To find the strain along [001] under uniaxial stress at which SiO2 (rutile) has a minimum direct gap of 7.711 eV, within 0.020 eV, a series of G0W0@LDA calculations was run in ABINIT. All crystals were first relaxed with PBEsol, and the calculations were then performed on the relaxed structures. Only the settings 0, +0.75, +1.5 and +2.25 % were available for the runs.

We start at 0 %, where the calculation yields 8.070 eV. The opening run sat at one end of the available settings, and the value it produced was too high. The remaining candidates all lie on one side, so +1.5 % comes next. Its result is 7.834 eV. A straight line through the last two runs reaches the target at about +2.28 %. The nearest available setting is +2.25 %, which gives 7.711 eV. This meets the target of 7.711 eV within the tolerance, so the search stops after three runs.